Goal: a strain normal to the plane of 0.59 % for WS2 (R3m), within 0.06 %, by choice of biaxial strain in the (10-10) plane. The runs are done with GFN1-xTB in tblite 0.8.0. The calculations can be set up for the following settings and no others: -2, -1, +1 and +2 %.

The search begins at +1 %, with a result of -0.26 %. So far the result is too low. We know that a crystal that is stretched in a plane usually gets thinner across it. This points to -2 % as the next setting, which gives 0.58 %. The result lies within the tolerance, and the target of 0.59 % is met after two runs.